A band gap of 7.18 eV, within 0.01 eV, was sought for CsRbMg2Cl6 (P-6m2) by varying the biaxial strain in the (0001) plane. All runs were performed with PBE0@PBE in GPAW. The structures used had been relaxed beforehand with PBE. Results can be obtained at -3, -2, -1 and 0 %, and at no other settings.

Initially, a value of 7.08 eV was obtained at 0 %.

Since the first run, at the outermost setting, gave too low a value, only one direction was left open. Accordingly, −1 % was examined next, and 7.13 eV was obtained.

A straight line through the last two runs reaches the target at about −2.0 %. The nearest available setting, −2 %, gave 7.18 eV.

With this, the target was reached to within the tolerance after three runs in total.